With r2SCAN in the unnamed code, 8 crystals that contain lithium are calculated one at a time until a formation energy within 0.1000 eV/atom of -2.3932 eV/atom is found. Values of mean nearest-neighbour distance from earlier calculations are given for all candidates in the table below.

| candidate | mean nearest-neighbour distance (Å) |
|---|---|
| LiAl3 (Cu3Au type) | 2.8282 |
| Li2Nb2PbO7 (I4/mmm) | 2.0357 |
| Li2S (antifluorite) | 2.4641 |
| SrLiO2 (P4/mmm) | 2.1204 |
| LiYO2 (P6_3/mmc) | 1.9019 |
| Li2TiWO6 (P4/m) | 1.9844 |
| LiTiPt2 (Heusler) | 2.6489 |
| LiIn2Ag2 (R-3m) | 2.8196 |

Within crystals that contain lithium, the mean nearest-neighbour distance and the formation energy have so far tended to rise together, those with a larger mean nearest-neighbour distance mostly having a higher formation energy. This informs the selection. First to be calculated is SrLiO2, with -2.0165 eV/atom. The result exceeds the target. The next candidate therefore has a smaller mean nearest-neighbour distance: Li2TiWO6 (1.9844 Å), which gives -2.5665 eV/atom. Estimate (straight line through the last two results): mean nearest-neighbour distance about 2.0273 Å. Nearest remaining: Li2Nb2PbO7 (2.0357 Å). Result: -2.5258 eV/atom. After three runs, the search was stopped. The selection rule, applied to the data collected, places the required mean nearest-neighbour distance between 2.0357 Å and 2.1204 Å. No untried candidate lies within these bounds. Nearest result: Li2Nb2PbO7, with -2.5258 eV/atom.